At which biaxial strain in the (001) plane does the volume per atom of BaTiO3 (cubic perovskite) reach 13.45 Å³, within 0.03 Å³? We answer this with PBE calculations in VASP. We can only run the calculations at 0, +1, +2 and +3 %.

At 0 %, the first result is 13.12 Å³.
Because stretching a crystal usually gives it more volume and the current value is too low, the next setting to try is +2 %. This yields 13.46 Å³.
That is within the tolerance, and the search ends after two runs.